**Which of the crystals of space group P6_3mc has the c-axis thermal expansion coefficient at 300 K we want**

I looked for a crystal with a c-axis thermal expansion coefficient at 300 K of 41.6 ×10⁻⁶/K, within 2.0 ×10⁻⁶/K, among 8 crystals of space group P6_3mc, working through them one at a time with PET-OMAD-S in UPET 0.3.1.

For each candidate, the bulk modulus is known from earlier calculations. Here they are:

\begin{tabular}{lr}
\hline
candidate & bulk modulus (GPa) \\
\hline
CdS & 60.28 \\
KSnSb & 22.04 \\
ZnS & 75.97 \\
NaSnP & 30.48 \\
KSnP & 29.92 \\
NaSnN & 56.49 \\
KSnBi & 19.67 \\
KSnAs & 26.58 \\
\hline
\end{tabular}

The choice was guided by earlier results for crystals of space group P6_3mc, where those with a higher bulk modulus mostly have a smaller c-axis thermal expansion coefficient at 300 K.

I started with ZnS, whose c-axis thermal expansion coefficient at 300 K came out at 6.8 ×10⁻⁶/K. That is too low, so next I took a crystal with a lower bulk modulus: NaSnN, whose bulk modulus is 56.49 GPa. It gave 31.0 ×10⁻⁶/K. This was too low, which called for a lower bulk modulus. I chose NaSnP at 30.48 GPa, and the result was 40.4 ×10⁻⁶/K. This is therefore the crystal the search was meant to find, reached after three runs.